This search looked for a crystal among 12 crystals of four elements with a minimum direct gap of 1.692 eV, within 0.100 eV. The minimum direct gap was computed one candidate at a time, with PBE in SIESTA. Earlier calculations had given the formation energy for each candidate, as shown in the following table.

```
candidate,structure,formation energy (eV/atom)
Be3CdTe2S2,R3m,-0.42
BaZr2PbO6,Cmmm,-3.05
InB2AsN2,Cm,-0.12
KLaTi2O6,Pmm2,-3.25
Ba2Hf2SO5,I4/mmm,-3.12
Sr2ZrHfO6,Pmm2,-3.48
HfSi4GeN8,I-4,-0.98
HfTi2Pb3O9,P4/mmm,-2.51
LaYAl2O6,I-42m,-3.34
ZrHf2Pb3O9,Cmm2,-2.58
BaCdSeO,Pm,-1.62
Al5InAs3P3,Cm,-0.50
```

Earlier results for crystals of four elements showed that those with a higher formation energy mostly had a smaller minimum direct gap, and this was used to guide the choice of candidates. First, ZrHf2Pb3O9 was calculated, giving a minimum direct gap of 2.498 eV. Since the result was above the target, I moved to a higher formation energy and took HfSi4GeN8 (-0.98 eV/atom). This gave 2.374 eV. This was too high, so a crystal with a higher formation energy was chosen next: Be3CdTe2S2, whose formation energy was -0.42 eV/atom. It gave 1.630 eV. This matched the target of 1.692 eV, and the search was stopped.